## Screening point defects in crystals that contain nitrogen for a target change in volume per atom

Among 9 point defects in crystals that contain nitrogen, which one has a change in volume per atom of 2.96 % to within 0.20 %? I find out by calculating candidates one by one with PET-MAD-S 1.6, in UPET. Earlier calculations give the following values of distance to the site's neighbours for the candidates.

| candidate | crystal structure | defect | mean distance to neighbours (Å) |
|---|---|---|---|
| Li4ZnH3N3 | Imm2 | Ga-doped, cell of 44 atoms | 1.98 |
| ZrN | rock salt | F-doped, cell of 32 atoms | 2.48 |
| Zr3N2 | R-3c | 8.33% Pb | 2.64 |
| YSc2N3 | Immm | Al-doped, cell of 30 atoms | 2.21 |
| NbMoCN | P3m1 | P-doped, cell of 32 atoms | 2.37 |
| Zr4HfN5 | R-3m | 8.33% Sn | 2.29 |
| TiMo3CN3 | P3m1 | 16.7% F | 2.31 |
| AlIn2AsN2 | Pm | 25% Se | 2.57 |
| ZrHfTiN3 | P3m1 | 8.33% P | 2.43 |

Earlier results for point defects in crystals that contain nitrogen show that those with a larger distance to the site's neighbours mostly have a larger change in volume per atom, and I use this to guide the choice.

A first calculation, for Al-doped YSc2N3, gives a change in volume per atom of -1.29 %. The result stays under the target, so the next candidate should have a larger distance to the site's neighbours. For P-doped NbMoCN, with 2.37 Å, I get 3.12 %. This crystal meets the target of 2.96 %, so the search ends here.